# The Young's modulus of crystals of space group Cm: a targeted search

The target is a Young's modulus of 242.5 GPa, within 8.0 GPa, among 11 crystals of space group Cm. The Young's modulus is obtained for one candidate at a time from PET-OMAD-S calculations in UPET 0.3.1.

The mean nearest-neighbour distance of each candidate is known from earlier calculations and is listed below.

```
candidate    mean nearest-neighbour distance (Å)
In7Sb4As3                                 2.7014
Mg2Be4PN3                                 1.8568
Si3GeSnPb3                                2.5479
AlGa3In2N6                                1.9520
Al4GaIn2BN8                               1.8267
Si11Sn                                    2.3621
Al2In3SbAs4                               2.5454
Li2Ga2SeS3                                2.2746
MgZn3O4                                   1.9688
Tl2Bi2TeSe3                               3.0149
Al3Ga3InN7                                1.9220
```

Earlier results for crystals of space group Cm show that those with a larger mean nearest-neighbour distance mostly have a lower Young's modulus. This guides the choice of candidates.

1. The first candidate is Mg2Be4PN3, whose Young's modulus comes out as 204.2 GPa.
2. As the value falls short of the target, the next candidate is chosen with a smaller mean nearest-neighbour distance. This is Al4GaIn2BN8 (1.8267 Å), which yields 238.1 GPa.

This crystal is the one looked for, and no further candidates need to be examined.